### Matching a wanted density within crystals that contain potassium: a computational search

Using UPET 0.3.1 with PET-OMat-S, we calculate the density of 11 crystals that contain potassium, one at a time, until one reaches 2.9 g/cm³ within 0.1 g/cm³.

We list the known mean atomic mass for each candidate here.

\begin{tabular}{lrr}
\hline
candidate & structure & mean atomic mass (u) \\
\hline
KCO2 & Pbam & 20.8 \\
K2MnF4 & I4/mmm & 29.9 \\
K2NaWF6 & Fm-3m & 39.9 \\
KBrO3 & R3m & 33.4 \\
K2TaNbO6 & R3m & 44.8 \\
K2WO4 & spinel & 46.6 \\
KCaF3 & cubic perovskite & 27.2 \\
KIn2AsC & P4mm & 71.1 \\
K3NaCrCl6 & R-3m & 36.8 \\
K2CdSe2O6 & R-3m & 40.4 \\
K2TaVO6 & P4mm & 40.6 \\
\hline
\end{tabular}

Since earlier results for crystals that contain potassium mostly pair a higher mean atomic mass with a higher density, we choose candidates accordingly. The first result, for KIn2AsC, is 4.3 g/cm³. The value is above the target. The next candidate should have a lower mean atomic mass. K2WO4 has 46.6 u, and it gives 4.1 g/cm³. To bring the value down, the search moves to a lower mean atomic mass and takes KBrO3 (33.4 u), which gives 2.9 g/cm³. This crystal fits the search, and no further candidates need to be checked.